We look for the pressure that brings the lattice parameter c of HfPbSO2 (P4/mmm) to 5.0080 Å, allowing a tolerance of 0.0100 Å. The calculations use PBEsol in CP2K 2026.2. Since calculations could be done at 0, 3, 6, 9 and 12 GPa only, the question must be answered among these values.

At 0 GPa, the starting point, the result is 5.1193 Å.

6 GPa is the next choice: the value is too high, and pressure usually shortens the lattice parameters. It yields 5.0026 Å. The result is therefore acceptable and no further runs are needed.